Among 12 aluminium-doped crystals, a crystal with a maximum gap near the Fermi level within 0.10 eV of 3.77 eV is sought. Each candidate is calculated in turn with PBE, using GPAW. The table below lists the distance to the site's neighbours of each candidate from earlier calculations.

```
candidate  crystal structure                                                               defect  mean distance to neighbours (Å)
Si3Ge                   P3m1                                           Al-doped, cell of 48 atoms                           2.4430
LiC                     Immm  Al-doped, −1.5% biaxial strain in the (100) plane, cell of 32 atoms                           1.8358
ZnS                   P6_3mc                                           Al-doped, cell of 36 atoms                           2.3161
Si4SnC5                 P3m1                                           Al-doped, cell of 40 atoms                           1.9835
Zn2SeS                P6_3mc                                           Al-doped, cell of 32 atoms                           2.4076
ZnCdSeS                 P3m1                                           Al-doped, cell of 32 atoms                           2.4025
CdSnF6                   R-3                                           Al-doped, cell of 32 atoms                           1.8363
Si3Ge7                   R3m                                           Al-doped, cell of 40 atoms                           2.4768
Si7Ge3                  Imm2                                           Al-doped, cell of 30 atoms                           2.4446
MnHgTe2                P-4m2                                           Al-doped, cell of 32 atoms                           2.6844
ScSnSe2I               I-4m2                                           Al-doped, cell of 25 atoms                           2.7801
BN                         –                                    Al-doped, sheet, cell of 32 atoms                           1.7361
```

Since earlier results for aluminium-doped crystals mostly pair a larger distance to the site's neighbours with a smaller maximum gap near the Fermi level, the candidates are chosen accordingly.

The search begins with Al-doped MnHgTe2. Its maximum gap near the Fermi level is 0.70 eV. Being below the target, this calls for a smaller distance to the site's neighbours. Al-doped CdSnF6, at 1.8363 Å, gives 3.81 eV. This crystal meets the target of 3.77 eV within the tolerance, and the search stops.